To identify which of 12 crystals of space group R-3m reaches an effective electron mass of 1.122 mₑ within 0.020 mₑ, the effective electron mass is calculated candidate by candidate with LDA as implemented in GPAW.

Earlier calculations provide the band gap for each candidate, as summarized below.

```json
[
  {"candidate": "NaInO2", "band gap (eV)": 2.171},
  {"candidate": "CsYS2", "band gap (eV)": 1.811},
  {"candidate": "Cs2LiLuCl6", "band gap (eV)": 5.056},
  {"candidate": "CaMgO2", "band gap (eV)": 4.288},
  {"candidate": "ZnGeN2", "band gap (eV)": 0.747},
  {"candidate": "Li4IN", "band gap (eV)": 1.619},
  {"candidate": "LuAgO2", "band gap (eV)": 2.290},
  {"candidate": "LiYTe2", "band gap (eV)": 0.628},
  {"candidate": "CsLaS2", "band gap (eV)": 2.209},
  {"candidate": "MgZnO2", "band gap (eV)": 2.893},
  {"candidate": "BaSnS2", "band gap (eV)": 1.150},
  {"candidate": "CsBiS2", "band gap (eV)": 1.165}
]
```

Among crystals of space group R-3m, a larger band gap has been found in earlier results to go mostly with a larger effective electron mass, and the selection was guided accordingly.

Calculation of CaMgO2 as the first candidate yields 0.681 mₑ.

This result is too low, so a crystal with a larger band gap is taken next: Cs2LiLuCl6, with a band gap of 5.056 eV. It gives 1.124 mₑ.

This crystal meets the target within the tolerance and is thus the one being looked for.